PBE calculations in Quantum ESPRESSO locate the pressure that gives ZnTe (zinc blende) a mean nearest-neighbour distance of 2.6550 Å, within 0.0030 Å. We can run calculations only at 0, 1, 2 and 4 GPa.

At 0 GPa, the first run yields 2.6746 Å. The current result is too high, and pressure usually brings the atoms closer together. The search therefore tries 1 GPa next and obtains 2.6559 Å. The result lies within the tolerance, which ends the search after two runs.